**Selecting among crystals that contain zirconium by volume per atom**

The runs below search 14 crystals that contain zirconium for one with a volume per atom of 13.19 Å³, within 0.40 Å³. Candidates are taken in turn, and each is calculated with PBEsol in GPAW. For every candidate, the mean atomic mass is known in advance and is listed in the following table.

| candidate | structure | mean atomic mass (u) |
|---|---|---|
| Zr3HfS8 | Pm | 59.1 |
| ZrHfSiGe | Pmn2_1 | 92.6 |
| ZrTiSe4 | P-4m2 | 75.8 |
| ZrSi4Ge2C3 | P3m1 | 38.5 |
| KCaZrTaO6 | F-43m | 44.7 |
| ZrTaSi2 | Pmmm | 82.1 |
| Zr2CoNiO6 | R3 | 39.6 |
| ZrSi5Ge2C4 | R3 | 35.4 |
| Ba2ZrTaO6 | P4/mmm | 64.3 |
| ZrWSe4 | P4/mmm | 98.5 |
| Zr2TiTaSi4 | Pmmm | 65.5 |
| Zr3GeO8 | I-42m | 39.5 |
| BaZrTe3 | P6_3/mmc | 122.3 |
| ZrTiVN3 | P-3m1 | 38.7 |

Since earlier results for crystals that contain zirconium show that those with a higher mean atomic mass mostly also have a larger volume per atom, the mean atomic mass served as a guide in choosing the next candidate.

The first candidate is ZrTiVN3, which gives 9.85 Å³.

That result is too low, so the next candidate is a crystal with a higher mean atomic mass: KCaZrTaO6, whose mean atomic mass is 44.7 u. It gives 13.24 Å³.

This crystal is therefore the one the search was looking for, found after two runs.